Locating a prescribed density among crystals of the CsCl type

Target: a density of 5.154 g/cm³ within 0.300 g/cm³. Candidates: 13 crystals of the CsCl type. Calculations: HSE06, the unnamed code, one at a time.

The mean atomic mass of each candidate is already known:

```json
[
  {"candidate": "FeSn", "mean atomic mass (u)": 87.28},
  {"candidate": "VMo", "mean atomic mass (u)": 73.45},
  {"candidate": "SnSe", "mean atomic mass (u)": 98.84},
  {"candidate": "PbSe", "mean atomic mass (u)": 143.09},
  {"candidate": "AlNi", "mean atomic mass (u)": 42.84},
  {"candidate": "PtRu", "mean atomic mass (u)": 148.07},
  {"candidate": "AgRu", "mean atomic mass (u)": 104.47},
  {"candidate": "PbTe", "mean atomic mass (u)": 167.40},
  {"candidate": "VRe", "mean atomic mass (u)": 118.58},
  {"candidate": "CdPd", "mean atomic mass (u)": 109.41},
  {"candidate": "AlAg", "mean atomic mass (u)": 67.43},
  {"candidate": "InPd", "mean atomic mass (u)": 110.62},
  {"candidate": "ScCu", "mean atomic mass (u)": 54.25}
]
```

Earlier results for crystals of the CsCl type show that those with a higher mean atomic mass mostly have a higher density. This guides the choice among the candidates.

Starting with PbSe, the density comes out as 9.010 g/cm³.

The result exceeds the target. Next: SnSe, whose mean atomic mass is lower (98.84 u). Result: 6.842 g/cm³.

The last two results, joined by a straight line, place the target near a mean atomic mass of 64.39 u. AlAg, with 67.43 u, comes nearest and gives 6.662 g/cm³.

Too high, so a crystal with a lower mean atomic mass is next: ScCu, with mean atomic mass 54.25 u. It gives 5.174 g/cm³.

This crystal is the one sought, and the search ends.